Using r2SCAN in the unnamed plane-wave code, the electron affinity was calculated for one candidate at a time, to find which of 8 films with (001) faces reaches 1.6 eV, within 0.2 eV. Earlier calculations give the following values of mean nearest-neighbour distance for the candidates.

| candidate | crystal structure | film | mean nearest-neighbour distance (Å) |
|---|---|---|---|
| Ba2CuP2O8(001) | C2/m | 19.8 Å | 1.7354 |
| ScN(001) | rock salt | 11.3 Å | 2.1983 |
| CaBr2(001) | rutile | 11.0 Å | 2.8222 |
| GeSnO4(001) | P2_1/c | 10.3 Å | 1.8678 |
| GaInO3(001) | C2/m | 11.8 Å | 1.8887 |
| BaTiS4(001) | C2/c | 5.6 Å | 2.3087 |
| ZnSb(001) | Pbca | 4.0 Å | 2.5151 |
| HfO2(001) | rutile | 14.6 Å | 2.0179 |

Earlier results for films with (001) faces show that those with a larger mean nearest-neighbour distance mostly have a smaller electron affinity. This guides the choice of the next candidate.

First in line is ScN(001). Its electron affinity is 3.3 eV.

Too high, so we looked for a larger mean nearest-neighbour distance. The choice is ZnSb(001), whose mean nearest-neighbour distance is 2.5151 Å, and the result is 3.6 eV.

Here ZnSb(001) moved the result away from the target, against expectation from the rule of thumb. The mean nearest-neighbour distance alone does not settle it, and we go on. Since the value is too high, the next candidate should have a larger mean nearest-neighbour distance. That is CaBr2(001), at 2.8222 Å, and it yields 1.7 eV.

The search is finished: this is the crystal that was sought, found after three runs.